On the pressure needed for a given band gap in CsPbI3 (cubic perovskite)

For CsPbI3 (cubic perovskite), the aim is a band gap of 1.02 eV, within 0.06 eV, and the pressure needed for it is sought through calculations with G0W0@PBE in ABINIT. Prior to the calculations, LDA was used to relax the crystal structures. Runs could be performed at 0, 2, 4 and 6 GPa and at no other settings.

A first calculation at 6 GPa gives 0.61 eV. With the first run placed at the extreme end of the range and its result too low, the search could only move in one direction. 4 GPa was therefore tried next, giving 0.87 eV. On a straight line through the two latest results, the target falls at about 2.8 GPa, and the run at 2 GPa, the nearest available setting, gives 1.19 eV. Although the results for 2 GPa and 4 GPa enclose the target of 1.02 eV, neither lies within the tolerance, and no setting between them is available. The nearer one, 4 GPa, gives 0.87 eV. Interpolating linearly suggests a setting of about 3.1 GPa.